Screening crystals that contain arsenic by minimum direct gap

Target: a minimum direct gap of 0.986 eV, within 0.090 eV. Candidates: 13 crystals that contain arsenic. Each is calculated with GLLB-SC in GPAW, one at a time. All structures had first been relaxed using PBE. We already have the mean atomic mass for every candidate, as follows.

| candidate | structure | mean atomic mass (u) |
|---|---|---|
| AlGaIn2As4 | Cm | 78.25 |
| Al6Sb2AsP3 | C2 | 47.77 |
| Al2Ga3InAs6 | C2 | 68.96 |
| Na4Au2SbAs | Amm2 | 85.32 |
| Tl2SnAs2S6 | P-3 | 79.06 |
| Ga5InAs3P3 | P31m | 65.09 |
| B6As | R-3m | 19.97 |
| Al4Ga2Sb4AsP | P3m1 | 70.03 |
| Al4Sb3As | Amm2 | 68.52 |
| AlAs | zinc blende | 50.95 |
| MgSnAs2 | I-42d | 73.21 |
| B3SbAs2 | Imm2 | 50.67 |
| Al2GaAs2P | Imm2 | 50.75 |

The choice is guided by earlier results for crystals that contain arsenic. In these, the minimum direct gap is mostly smaller where the mean atomic mass is higher. Al6Sb2AsP3 is calculated first. The minimum direct gap is 1.712 eV. Too high. Next is Ga5InAs3P3, whose mean atomic mass is higher at 65.09 u. The result is 0.929 eV. With 0.929 eV, Ga5InAs3P3 meets the target of 0.986 eV. This took two runs.